Picking a crystal by formation energy among crystals of space group Pmmm

The question is which of 11 crystals of space group Pmmm has a formation energy of -2.027 eV/atom, within 0.070 eV/atom. I calculated the formation energy with r2SCAN+rVV10 in the unnamed code, one candidate at a time. These are the volume per atom values from earlier calculations, one per candidate:

| candidate | volume per atom (Å³) |
|---|---|
| Pb6Te3SeS2 | 30.72 |
| CoCuAgSn | 14.56 |
| Ti2CdPb | 19.19 |
| VNi4Mo | 11.48 |
| Sc3InN4 | 11.63 |
| Sc3GaN4 | 10.87 |
| Ti2ZnSn | 16.95 |
| Hf3NbN4 | 11.32 |
| Co2PtRuSi8 | 13.76 |
| Sc3AlN4 | 10.62 |
| Ni2CuSn | 12.82 |

The earlier results for crystals of space group Pmmm point to a trend: a larger volume per atom mostly goes along with a higher formation energy. That's what guides the choice here. I started with Ti2ZnSn, which gives -0.303 eV/atom. Since the result is above the target, I picked a crystal with a smaller volume per atom, Sc3AlN4 with 10.62 Å³, and got -1.987 eV/atom. It's within the tolerance, so this is the one. Total: two runs.